We look for a crystal with a band gap of 2.844 eV, within 0.200 eV, among 14 crystals that contain lutetium, calculating one candidate after another with PBE in GPAW 26.7.0. The structures used here come from an earlier relaxation with LDA, a different method from the one used for the values. What we do know beforehand is the mean atomic mass of every candidate, as follows.

| candidate | structure | mean atomic mass (u) |
|---|---|---|
| LuTaSi2O8 | I-4m2 | 45.0 |
| LuNi2B2C | I4/mmm | 54.3 |
| LuFeAsO | P4/nmm | 80.4 |
| LuFeNiB2C | I-4m2 | 53.9 |
| LuZn3As2P | P-6m2 | 78.8 |
| LuCoTeSe | P3m1 | 110.1 |
| Lu2GaBiO6 | P-6m2 | 72.5 |
| LuTaO4 | P-4m2 | 70.0 |
| LuTaO4 | I-4m2 | 70.0 |
| Li2LuCl5 | I4/m | 45.8 |
| LuYTa2O8 | P2 | 62.8 |
| Lu2AlGaO6 | P-6m2 | 54.3 |
| LuAlO3 | R-3 | 50.0 |
| Lu2ScGaO6 | P-6m2 | 56.1 |

The choice is guided by what earlier results show for crystals that contain lutetium: those with a higher mean atomic mass mostly have a smaller band gap.

The search opens with LuTaO4 (P-4m2), and the result is 1.977 eV. The last result is too low. Going to a lower mean atomic mass means Lu2ScGaO6, with 56.1 u, and its result is 2.970 eV. This is the crystal being sought, so the search ends here.